At which thickness of a film with (010) faces does the mean nearest-neighbour distance of MgZnO2 (Pmc2_1) reach 1.9553 Å, within 0.0010 Å? Calculations with rigid-ion Morse in LAMMPS are used to answer this. Calculations are available at 5.6, 11.2, 16.8 and 22.4 Å and at no other settings.

Starting at 5.6 Å gives a value of 1.9224 Å. Since the first run sat at a limit of the range and undershot, the remaining candidates all lie on one side. Of these, 11.2 Å comes next, with a result of 1.9450 Å. Moving the same way as before, but further, the next run at 22.4 Å gives 1.9554 Å. With this result inside the tolerance, the search stops here, having taken three runs.

Gathered here, in the order of their execution, are all the runs described in this section.

```
thickness (Å),mean nearest-neighbour distance (Å)
5.6,1.9224
11.2,1.9450
22.4,1.9554
```